**The biaxial strain in the (001) plane that gives LaIn5Ir (P4/mmm) a chosen density**

At which biaxial strain in the (001) plane does the density of LaIn5Ir (P4/mmm) come to 9.202 g/cm³, within 0.010 g/cm³? Calculations with PBEsol in VASP answer this. Runs are possible at -0.8, 0, +0.8 and +1.6 % only.

The initial setting is +0.8 %, and the result is 9.027 g/cm³.
So far the result is too low, and stretching a crystal usually lowers its density. The next run therefore uses 0 % and yields 9.111 g/cm³.
By a linear estimate from the last two runs, the target lies at about −0.87 %. At the nearest setting, −0.8 %, the result is 9.197 g/cm³.
This meets the target of 9.202 g/cm³ within the tolerance, so no further run follows.

The table below lists every run described above, in the order of execution.

| strain (%) | density (g/cm³) |
|---|---|
| 0.8 | 9.027 |
| 0 | 9.111 |
| −0.8 | 9.197 |